The question is which of 12 crystals that contain germanium has a minimum direct gap of 0.541 eV, within 0.100 eV. The minimum direct gap is calculated for one candidate at a time with vdW-DF-cx in SIESTA. Listed below is the volume per atom of every candidate, as obtained in earlier calculations.

| candidate | structure | volume per atom (Å³) |
|---|---|---|
| Ge2PbTe3 | Immm | 29.38 |
| GePbSeS | R3m | 24.54 |
| GeSnTe2 | Cm | 29.89 |
| GeO2 | P4_2/mnm | 9.77 |
| GeBi2Te4 | R-3m | 32.50 |
| Sc2GeSnO7 | Cm | 13.40 |
| MgGeO2 | Cmc2_1 | 12.15 |
| GeSnSe2 | Cmc2_1 | 25.76 |
| ZnGeO2 | Cmc2_1 | 11.67 |
| GeC2O6 | C2 | 8.98 |
| MgAl2GeN4 | I-4 | 11.33 |
| GeO2 | rutile | 9.77 |

In earlier results for crystals that contain germanium, the minimum direct gap is mostly smaller where the volume per atom is larger. This is used to choose the next candidate.

The search opens with GeC2O6, which gives 4.403 eV.

The value lies above the target, so the search turns to a larger volume per atom and takes GeBi2Te4, at 32.50 Å³. This gives 0.569 eV.

Its value matches the target of 0.541 eV within the tolerance, so the search ends here.